### Density of Ba2ZrTiO6 (Fm-3m) as a function of pressure

Target: a density of 6.36 g/cm³ for Ba2ZrTiO6 (Fm-3m), to within 0.02 g/cm³. Variable: pressure. Calculations: rigid-ion Morse, LAMMPS. Calculations are available only at 0, 2.5, 5, 7.5 and 10 GPa.

At 0 GPa, the calculation yields 6.17 g/cm³. It is known that pressure raises the density. As the value so far is too low, the search continued with 2.5 GPa. The result was 6.26 g/cm³. By a linear estimate from the two latest runs, the target lies at about 5.3 GPa. The run is made at 5 GPa, the nearest possible setting, and gives 6.35 g/cm³. This is within the tolerance of the target, and the search ends.